**Finding the pressure at which GaAs (zinc blende) reaches a target band gap**

We want to know at which pressure the band gap of GaAs (zinc blende) comes to 0.549 eV, allowing 0.010 eV either way. PBE+D3 calculations in Quantum ESPRESSO will tell us. In this exercise, calculations are limited to 0, 0.5, 1, 1.5 and 2 GPa.

The calculation at 0.5 GPa comes out at 0.381 eV. Too low so far. Since one run says nothing about the direction, we add a run at 1 GPa. It gives 0.436 eV.

The linear estimate from the last two runs is about 2.03 GPa. Of the available settings, 2 GPa is nearest. It gives 0.543 eV. This lies within the tolerance of the target, so no further runs are needed.